In5As4P (I-4): steering its mean nearest-neighbour distance with the strain along [100] under uniaxial stress

For In5As4P (I-4), the goal is a mean nearest-neighbour distance of 2.5701 Å, with a tolerance of 0.0004 Å. The setting to vary is the strain along [100] under uniaxial stress, and each run is an LDA calculation in VASP. The available runs cover -3, -2, -1 and 0 % and nothing in between.

At 0 %, the first calculation yields 2.5728 Å. The value so far is too high. Since stretching a crystal usually moves its atoms apart, the next setting to try is -2 %, which gives 2.5671 Å. A linear estimate based on the last two runs lands at about -0.9 %, so the next run uses -1 %, the nearest available setting. It gives 2.5701 Å. This lies close enough to the target to end the search.